The mean nearest-neighbour distance of BaZrHfPbO6 (Pmmm) is to be brought to 2.269 Å, within 0.001 Å, by choosing the biaxial strain in the (001) plane. Calculations use PET-OMat-S in UPET. Only the settings -1.5, 0, +1.5 and +3 % are available for calculation.

The first run, at 0 %, gives 2.265 Å.
The last result was too low. The relevant physical fact is that stretching a crystal usually moves its atoms apart. Accordingly, +3 % was chosen next. This run gave 2.272 Å.
From a straight line through the last two results, the target lies at about +1.7 %. The next run is at +1.5 % and gives 2.269 Å.
This is within the tolerance. The search is complete.